At which pressure does the density of Au2S (Pn-3m) reach 10.079 g/cm³, within 0.030 g/cm³? AM05 calculations in VASP are used to find out. Runs are available only at 0, 1.5, 3 and 6 GPa.

We begin at 0 GPa and obtain 9.793 g/cm³. The result so far is too low. Since pressure raises the density, the next run uses 3 GPa, which gives 10.143 g/cm³. The results at 0 GPa and 3 GPa lie on either side of the target. The run at 1.5 GPa in between gives 9.974 g/cm³. Neither 1.5 GPa nor 3 GPa gives a result within the tolerance, although the target of 10.079 g/cm³ falls between them. These are neighbouring settings, so no other choice remains. The closest result is 10.143 g/cm³, for 3 GPa, and a straight line between the two points reaches the target at about 2.4 GPa.